# Matching a target formation energy among crystals that contain strontium

Which of 13 crystals that contain strontium has a formation energy of -2.2940 eV/atom, within 0.1000 eV/atom? The formation energy is calculated for one candidate at a time with MACE-MPA-0 in MACE 0.3.16. The mean atomic mass of each candidate is already known:

| candidate | structure | mean atomic mass (u) |
|---|---|---|
| SrCaGe2O6 | P4/mmm | 36.90 |
| SrTa2SnO6 | P4/mmm | 66.42 |
| SrCaZrTiO6 | I-4 | 36.28 |
| BaSrScBiO6 | R3 | 57.49 |
| Sr2HfTiO6 | Fm-3m | 49.76 |
| SrGeS3 | cubic perovskite | 51.29 |
| Ba3SrBiSb | Pmmm | 138.39 |
| Ba2SrTi3O9 | P4mm | 43.32 |
| SrAl2InAs | P3m1 | 66.27 |
| NaSrSn2O6 | Cmmm | 44.40 |
| Sr2MgReSe6 | Fm-3m | 85.96 |
| Sr2GaSbO6 | P4/mmm | 46.27 |
| Sr3SnO | Pm-3m | 79.51 |

For crystals that contain strontium, earlier results link mean atomic mass and formation energy. A higher mean atomic mass usually comes with a higher formation energy. The next candidate is chosen on this basis.

The first calculation, for SrCaZrTiO6, gives -3.3154 eV/atom. This is below the target. A candidate with a higher mean atomic mass is needed, and SrAl2InAs (66.27 u) is chosen. It gives -0.2928 eV/atom. Joining the last two results with a straight line gives a target mean atomic mass of about 46.41 u. Next is Sr2GaSbO6, the closest left at 46.27 u. It gives -2.3350 eV/atom. This is the crystal sought. The search took three runs.